This workflow searches for the strain along [100] under uniaxial stress that brings the effective hole mass of CdSeO4 (Cmcm) to 1.792 mₑ (tolerance 0.006 mₑ). Each run is a PBE calculation in the unnamed code. The workflow supports runs at the following settings only: 0, +0.75, +1.5 and +2.25 %.

A first calculation at 0 % returns 1.675 mₑ. With the first run at the limit of the range giving too low a value, the remaining settings all lie on one side of it. Of these, +0.75 % is taken next. The result is 1.688 mₑ. Since the value has moved towards the target but not reached it, +1.5 % is tried next, with a result of 1.754 mₑ. A linear estimate from the last two results puts the target at roughly +1.93 %, so the next run is at +2.25 %. It gives 1.792 mₑ. That is within the tolerance of the target value, and no further runs are needed.